The task is to find the pressure at which TiO2 (P4_2/nmc) has a lattice parameter c of 4.989 Å, give or take 0.020 Å. We use PBE in SIESTA and try one setting after another. Only 0, 4, 8 and 16 GPa are available as settings for the runs, and any answer must be chosen from among them.

The first run is made at 0 GPa and gives a value of 5.300 Å. Because the current value is too high, we need to push it the other way. Here a basic physical fact helps: pressure usually shortens the lattice parameters. Following it, we choose 4 GPa and obtain 5.184 Å.

From a linear estimate based on the latest two runs, the target should be reached at about 10.7 GPa. We choose 8 GPa as the nearest setting and obtain 5.099 Å. Using a straight line through the last two points, we estimate that the target lies at about 13.2 GPa. The run at 16 GPa, the nearest available setting, yields 4.982 Å. This is close enough to 4.989 Å to count as a match, so no further runs are needed. In total we made four runs.